The aim is to identify, among 9 crystals that contain hydrogen, one with an electronic permittivity of 2.23 within 0.10. The candidates are calculated one after the other with LDA in Quantum ESPRESSO. Relaxation of the crystal structures had been carried out with PBEsol before the present calculations were made. For each candidate, the band gap has already been calculated. The values are given below.

```
candidate,structure,band gap (eV)
BaH2,fluorite,0.9
CsKH2F4,I422,6.2
CsH,rock salt,1.9
LiH,rock salt,2.6
KH,rock salt,3.1
CsHF2,I4/mcm,6.3
BaH2,P6_3/mmc,1.5
RbH,rock salt,2.5
CsKHCl,P4mm,2.6
```

The choice is guided by a trend seen in earlier results for crystals that contain hydrogen: among them, a larger band gap mostly goes with a lower electronic permittivity.

The calculation is first performed for BaH2 (P6_3/mmc), yielding an electronic permittivity of 5.51. To lower the result, a crystal with a larger band gap is required, and CsHF2, with 6.3 eV, is selected. It gives 2.18. This crystal is therefore the one that was sought, and the search ends.